**Finding a chosen formation energy among crystals that contain gallium**

Question: which of 9 crystals that contain gallium has a formation energy of -0.421 eV/atom, within 0.040 eV/atom? The formation energy is calculated for one candidate at a time, with PET-OMAD-S in UPET 0.3.1.

Each candidate already has a calculated mean nearest-neighbour distance. These are:

| candidate | mean nearest-neighbour distance (Å) |
|---|---|
| GaIn3Te3Se (Immm) | 2.907 |
| MgZn4GaOs2 (R-3m) | 2.616 |
| AlGaRu2 (P4/mmm) | 2.581 |
| AlGaCdS4 (I-4) | 2.304 |
| GaTlTeSe (Fmmm) | 2.709 |
| Al6GaInN8 (Pm) | 1.907 |
| Al2GaB5N8 (Pm) | 1.619 |
| Ga4Br7 (R-3m) | 2.551 |
| GaTl5Bi6 (I4/mmm) | 3.322 |

Among crystals that contain gallium, a larger mean nearest-neighbour distance mostly goes with a higher formation energy, according to earlier results. The choice follows this.

First candidate: GaTl5Bi6, with a formation energy of 0.053 eV/atom.

The result is above target. Next comes GaTlTeSe, whose mean nearest-neighbour distance is smaller at 2.709 Å, and it gives -0.423 eV/atom.

This crystal fits the target, and the search ends after two runs.